Finding the strain along [001] under uniaxial stress at which TaAl3 (I4/mmm) attains a chosen volume per atom

The aim here is to find at which strain along [001] under uniaxial stress the volume per atom of TaAl3 (I4/mmm) comes to 15.45 Å³, within 0.02 Å³. I answer this with LDA calculations in VASP 6.6.1. Calculations can be carried out only at the following settings: -2, -1, 0, +1 and +2 %.

I began at 0 % and obtained 15.29 Å³. Given that stretching a crystal usually gives it more volume, and that the value so far was too low, the appropriate next setting was +1 %. At this setting I found 15.40 Å³. The last step moved in the right direction but not far enough, so I went on to +2 %, which gave 15.51 Å³. No available setting reached the target. The neighbouring settings +1 % and +2 % gave results on either side of 15.45 Å³, but neither fell within the tolerance. The closer of the two was +1 %, with 15.40 Å³, and a linear interpolation between them places the target at about +1.5 %.